How the biaxial strain in the (100) plane sets the density of Sr2HfRuO6 (C2/m)

At which biaxial strain in the (100) plane does the density of Sr2HfRuO6 (C2/m) reach 6.803 g/cm³, within 0.009 g/cm³? We answer this with MACE-MPA-0 calculations in MACE. The choice is restricted to the settings -1, -0.5, 0, +0.5 and +1 %, since runs are possible at these values only.

The first run, at +0.5 %, gives 6.849 g/cm³.

So far the value is too high. Since stretching a crystal usually lowers its density, the next run moves to the side that this points to, with +1 %, and gives 6.805 g/cm³. The result falls within the tolerance, which completes the search in two runs.